# Finding the thickness of a film with (111) faces at which Ni (fcc) reaches a target density of states near the Fermi level

Which thickness of a film with (111) faces gives Ni (fcc) a density of states near the Fermi level of 1.860 states/eV per atom, allowing 0.005 states/eV per atom? The answer comes from calculations with PBE, run in GPAW. Runs can only be done at 6.1, 8.1, 10.2 and 12.2 Å. Nothing in between is available.

A first run at 12.2 Å gives a value of 1.750 states/eV per atom. Run 1 was at an end of the available range. The value was too low. The search continues on the one remaining side. Setting 10.2 Å gives 1.753 states/eV per atom.

The value moved toward the target without reaching it. Going further, to 6.1 Å, gives 1.859 states/eV per atom. That is close enough to the target of 1.860 states/eV per atom, so the search stops here after three runs.